The aim here is to find at which strain along [11-20] under uniaxial stress the minimum direct gap of LiGaO2 (R-3m) comes to 3.95 eV, within 0.01 eV. I answer this with WC calculations in FLEUR. Before these calculations, I had relaxed all structures with PBEsol. Calculations can be carried out only at the following settings: -1.2, 0, +1.2 and +2.4 %.

The initial calculation at 0 % resulted in 4.17 eV. The result is too high, but one point cannot show the direction of change, so I added a run at −1.2 %. This gave 4.18 eV. Since the result moved away from the target, I turned to the other side and calculated at +2.4 %, finding 3.95 eV. With this value inside the tolerance, I stopped the search after three runs in total.